Screening crystals of space group P3m1 that contain carbon by formation energy

The task is to find which of 10 crystals of space group P3m1 that contain carbon has a formation energy of 0.7763 eV/atom, within 0.0800 eV/atom. The formation energy is calculated with PBE in VASP, one candidate at a time. The following table gives, for each candidate, the volume per atom obtained in earlier calculations.

```
candidate   volume per atom (Å³)
ZrTa4WC6                   11.36
NbSi4Ge2C3                 14.09
MoGeSnC                    18.77
NbV2BC2                    10.07
Ti5NbC3N3                  10.09
Hf5NbC3N3                  11.93
HfW5CN5                    10.56
Si5Ge3C4                   14.89
Zr5NbC3N3                  12.33
Si4GeC3                    13.59
```

Among crystals of space group P3m1 that contain carbon, a larger volume per atom has mostly gone together with a higher formation energy in earlier results, and the search makes use of this.

Starting with HfW5CN5, we find a formation energy of -0.3450 eV/atom. The result lies below the target. We therefore turn to a crystal with a larger volume per atom, namely NbSi4Ge2C3 (14.09 Å³), and obtain 0.1037 eV/atom. Too low. Following the rule of thumb, we choose Si5Ge3C4, whose volume per atom of 14.89 Å³ is larger, and find 0.7442 eV/atom. This is the crystal we sought: Si5Ge3C4, with 0.7442 eV/atom, found after three runs.